The aim here is to find the biaxial strain in the (10-10) plane at which the strain normal to the plane of ScAlN2 (R-3m) comes to -0.48 %, within 0.05 %. Each step is a rev-vdW-DF2 calculation run in CP2K. Since calculations could be done at -1, -0.5, +0.5 and +1 % only, the question must be answered among these values.

Starting at +0.5 %, we find -0.27 %. With the value too high, the relevant fact is that a crystal that is stretched in a plane usually gets thinner across it. Accordingly the next run uses +1 %, giving -0.51 %. This is within the tolerance, so the search ends here.